# Which of the crystals of two elements meets a target band gap

This search looks for a band gap of 10.12 eV, within 0.20 eV, among 10 crystals of two elements, calculating one candidate at a time with evGW@r2SCAN in VASP. All calculations use structures previously relaxed with r2SCAN+rVV10.

Known mean atomic masses of the candidates:

```json
[
  {"candidate": "Se2C", "structure": "rutile", "mean atomic mass (u)": 57},
  {"candidate": "WSe2", "structure": "P6_3/mmc", "mean atomic mass (u)": 114},
  {"candidate": "WTe2", "structure": "P6_3/mmc", "mean atomic mass (u)": 146},
  {"candidate": "MoO3", "structure": "Cmcm", "mean atomic mass (u)": 36},
  {"candidate": "Te2C", "structure": "rutile", "mean atomic mass (u)": 89},
  {"candidate": "CS2", "structure": "rutile", "mean atomic mass (u)": 25},
  {"candidate": "WS2", "structure": "P6_3/mmc", "mean atomic mass (u)": 83},
  {"candidate": "SnSe", "structure": "Pnma", "mean atomic mass (u)": 99},
  {"candidate": "GeH4", "structure": "P2_12_12_1", "mean atomic mass (u)": 15},
  {"candidate": "BN", "structure": "P6_3/mmc", "mean atomic mass (u)": 12}
]
```

Earlier results for crystals of two elements show that a higher mean atomic mass mostly goes with a smaller band gap. This guides the choice.

The first run, on WS2, yields 1.58 eV. This is too low, so the next candidate has a lower mean atomic mass: GeH4, at 15 u. It gives 10.14 eV. With this result, the crystal sought is found after two runs.